For Cd2SiSnP4 (I-4), the biaxial strain in the (110) plane is varied until the mean nearest-neighbour distance reaches 2.3737 Å within 0.0020 Å, with each run calculated by PET-OMat-S in UPET 0.3.1. At settings other than -2.4, -1.2, 0, +1.2 and +2.4 %, no runs could be done.

The first run, at +2.4 %, gives 2.4043 Å.

Up to this point the value was too high. It is known that stretching a crystal usually moves its atoms apart, so the search moved to 0 % and obtained 2.3869 Å.

The direction was right, but the step was too small. A run further on, at -1.2 %, gives 2.3729 Å.

This is within the tolerance, so the search ended after three runs.

For reference, the runs above are listed in the table below in the order they were performed.

```
strain (%)  mean nearest-neighbour distance (Å)
2.4                                      2.4043
0                                        2.3869
-1.2                                     2.3729
```